**Screening films that contain iodine for a chosen electron affinity**

The search covers 12 films that contain iodine, looking for an electron affinity of 2.63 eV within 0.10 eV. I calculated the electron affinity for one candidate at a time, with PBE in GPAW 26.7.0.

Previous calculations provide the mean nearest-neighbour distance of all candidates, as follows:

| candidate | crystal structure | film | mean nearest-neighbour distance (Å) |
|---|---|---|---|
| NaI(110) | rock salt | 11.3 Å | 3.1697 |
| LiBiI4(110) | Imma | 6.3 Å | 2.8620 |
| Rb2KI3(001) | – | 11 Å, Rb at the surface | 3.5937 |
| CsI(110) | CsCl type | 16.5 Å | 3.9993 |
| RbI(001) | – | 8 Å, Rb at the surface | 3.6621 |
| CsRbI2(11-20) | R-3m | 5.4 Å | 3.5913 |
| CsI3(001) | Pnma | 5.2 Å | 3.1856 |
| Cs2RbTlI4(11-20) | – | 11 Å, Tl at the surface | 3.5692 |
| KI(110) | CsCl type | 15.4 Å | 3.7099 |
| BiSeI(010) | Pnma | 8.4 Å | 2.8018 |
| Li5I3Br2(110) | – | 11 Å, Br at the surface | 2.7468 |
| CuI(10-10) | wurtzite | 3.7 Å | 2.5497 |

Earlier results for films that contain iodine show that those with a larger mean nearest-neighbour distance mostly have a smaller electron affinity. That gives a sensible way to choose which candidate to try. The first candidate is CsI3(001), and its electron affinity comes out at 4.04 eV. Too high, so the next choice is a crystal whose mean nearest-neighbour distance is larger. That is CsI(110), at 3.9993 Å, and it comes out at 1.59 eV. A linear estimate from the last two runs gives a mean nearest-neighbour distance of roughly 3.6539 Å. The nearest crystal still available is RbI(001) (3.6621 Å), with a result of 1.80 eV. The result is below the target. I therefore moved to a crystal with a smaller mean nearest-neighbour distance, namely Cs2RbTlI4(11-20) (3.5692 Å), which gives 1.86 eV. So the search ends here with no hit. It is worth seeing how that conclusion is reached. The results and the guiding rule together say the wanted crystal should have a mean nearest-neighbour distance between 3.1856 Å and 3.5692 Å, and when I checked the candidates we had not run yet, none of them fell between those values. The closest result was Cs2RbTlI4(11-20)'s, at 1.86 eV.